**Finding a crystal with a chosen substitution energy among lead-doped crystals**

The task is to find, among 12 lead-doped crystals, one whose substitution energy is 0.79 eV to within 0.07 eV. Each candidate is calculated in turn with PET-OMAD-S in UPET 0.3.1. For each candidate, the change in volume per atom is available from earlier calculations, as listed here.

```
candidate,crystal structure,defect,change in volume (%)
ZrTiInN,P-6m2,"Pb-doped, cell of 32 atoms",0.4
Li5AlAgSn,R3m,"Pb-doped, cell of 32 atoms",3.5
AlGaIn2Sb4,P3m1,"Pb-doped, −2.4% biaxial strain in the (0001) plane, cell of 32 atoms",0.5
AlGeP,P3m1,"Pb-doped, cell of 24 atoms",2.7
Al8CuPt3,Cmmm,"Pb-doped, cell of 24 atoms",3.0
InCuSe2,P-4m2,"Pb-doped, cell of 32 atoms",1.5
MgCu4Sn,F-43m,"Pb-doped, cell of 24 atoms",1.0
La2Sb,I4/mmm,"Pb-doped, cell of 30 atoms",0.4
AlGa3AsP3,Amm2,"Pb-doped, cell of 32 atoms",2.0
PdBi,NiAs type,"Pb-doped, cell of 32 atoms",-0.1
InNi,P6/mmm,"Pb-doped, cell of 36 atoms",0.4
Ag3Bi,Cu3Au type,"Pb-doped, cell of 32 atoms",-0.1
```

We can be guided by a trend seen before in lead-doped crystals: those with a larger change in volume per atom mostly have a higher substitution energy. Starting with Pb-doped AlGeP, we find a substitution energy of 1.12 eV. The result is above the target. The next candidate should have a smaller change in volume per atom, so we take Pb-doped AlGa3AsP3 (2.0 %) and obtain 2.00 eV. Contrary to the rule of thumb, Pb-doped AlGa3AsP3 takes us further from the target. Other factors besides the change in volume per atom must play a role, and we carry on. Since the value is too high, we look for a smaller change in volume per atom. Pb-doped PdBi, at -0.1 %, gives 0.16 eV. The linear estimate from the last two results is a change in volume per atom of about 0.6 %. We take Pb-doped AlGaIn2Sb4, whose change in volume per atom of 0.5 % is nearest, and obtain 0.77 eV. The result fits the target of 0.79 eV, so this is the crystal we wanted. In all, the search took four runs.